This record addresses the following question: at which biaxial strain in the (001) plane does the volume per atom of Si2GeO6 (C2) reach 14.0 Å³, within 0.1 Å³? The answer is determined by calculations with PBE in CP2K 2026.2. Results exist for the settings 0, +1, +2 and +3 % only. Intermediate settings were not computed.

Starting at 0 %, the value obtained is 13.3 Å³. As stretching a crystal usually gives it more volume, and the value obtained so far was too low, the search continued with +1 %. The result was 13.5 Å³. A linear estimate from the last two results places the target near +3.5 %. The closest setting, +3 %, gives 14.0 Å³. The result is close enough to 14.0 Å³, so no further runs are needed. The search took three runs.

A complete list of the runs described above follows, arranged in the order of execution.

\begin{tabular}{lr}
\hline
strain (\%) & volume per atom (Å³) \\
\hline
0 & 13.3 \\
1 & 13.5 \\
3 & 14.0 \\
\hline
\end{tabular}